The question here is which of 15 films that contain germanium has an ionisation energy of 5.592 eV, within 0.090 eV. I calculated the ionisation energy for one candidate at a time with PBE in GPAW 26.7.0. For each candidate, the mean nearest-neighbour distance was already available from earlier calculations. These values are as follows.

| candidate | crystal structure | film | mean nearest-neighbour distance (Å) |
|---|---|---|---|
| HfGeTe4(110) | Cmc2_1 | 11.5 Å | 2.7419 |
| CsGeBr2Cl(010) | Cm | 16.0 Å | 2.7294 |
| ZrGeO4(100) | I-4m2 | 7.7 Å | 1.8814 |
| GeSnTeS(010) | Cm | 4.2 Å | 2.6130 |
| GeSe2(100) | Fdd2 | 9.8 Å | 2.3720 |
| ZnGeP2(110) | I-42d | 3.9 Å | 2.2791 |
| Si3Ge2C(100) | Imm2 | 3.6 Å | 1.9995 |
| GeSnS2(010) | Cm | 4.0 Å | 2.5004 |
| Ge2SnTe3(010) | Cm | 8.6 Å | 2.8671 |
| HfGeO4(100) | Cmmm | 13.1 Å | 1.9288 |
| Si3GeC2(110) | C222_1 | 9.1 Å | 2.0217 |
| GePb2C(11-20) | R3m | 4.1 Å | 2.3584 |
| GeTe(100) | Pnma | 18.0 Å | 2.7887 |
| Ag2GeS3(010) | Cmc2_1 | 10.6 Å | 2.3139 |
| ZnGeN2(11-20) | P3m1 | 4.8 Å | 1.8603 |

The choice was guided by earlier results for films that contain germanium, in which a larger mean nearest-neighbour distance mostly came with a lower ionisation energy.

A first calculation for ZrGeO4(100) gave 6.644 eV.

This is too high, so I turned to a crystal with a larger mean nearest-neighbour distance: ZnGeP2(110), whose mean nearest-neighbour distance is 2.2791 Å. It gave 5.721 eV.

I estimated the required mean nearest-neighbour distance at about 2.3347 Å with a straight line through the last two points. Ag2GeS3(010), at 2.3139 Å, was the closest match left and gave 5.628 eV.

Its value matches the target of 5.592 eV within the tolerance, so this is the crystal I was looking for.